Which of 11 crystals that contain arsenic has a transverse speed of sound of 2.8 km/s, within 0.1 km/s? The transverse speed of sound is calculated for one candidate at a time, with PET-OMat-S in UPET 0.3.1. We start from earlier calculations. They give the following volume per atom for the candidates.

```
candidate            volume per atom (Å³)
GaIn3SbAs3 (R3m)                    29.74
Al2In4Sb3As3 (P3m1)                 30.90
Fe3NiSbAs7 (Pm)                     16.18
ZnSiSbAs (Pc)                       25.12
Ga4Sb2AsP (P-42m)                   26.07
Ga4SbAsP2 (Amm2)                    23.78
FeAsO4 (Cmcm)                       12.18
Zn3Al3As2PS3 (Cm)                   21.45
SrVAs2 (P2_1/c)                     27.35
Ga5SbAs2P2 (I-4m2)                  23.73
InSbAsN (P3m1)                      23.37
```

Earlier results for crystals that contain arsenic show a trend. Those with a larger volume per atom mostly have a lower transverse speed of sound. This guides the choice. For Al2In4Sb3As3, the first candidate, the calculation gives 2.2 km/s. Below target, so the search turns to a smaller volume per atom. Ga4Sb2AsP has 26.07 Å³ and gives 2.6 km/s. By a straight line through the last two points, the target needs a volume per atom near 23.66 Å³. Ga5SbAs2P2 is closest, at 23.73 Å³, and gives 2.8 km/s. This is within the tolerance. It is the crystal we were looking for.